Task: find the pressure at which the mean nearest-neighbour distance of Na3Sb (Pmm2) reaches 3.2470 Å, within 0.0070 Å. Calculations use PBEsol in VASP 6.6.1. No settings other than 0, 1, 2 and 4 GPa can be run.

The first run, at 0 GPa, gives 3.2622 Å. The result so far is too high, and pressure usually brings the atoms closer together. On that basis the search continues with 2 GPa, which returns 3.1963 Å. Since the target falls between the values at 0 GPa and 2 GPa, 1 GPa is run next. Result: 3.2281 Å. Outcome: no setting found. The results for the neighbouring settings 0 GPa and 1 GPa enclose the target, 3.2470 Å, but each lies outside the tolerance. Of the two, 0 GPa comes closest with 3.2622 Å, and interpolating linearly gives the target at roughly 0.4 GPa.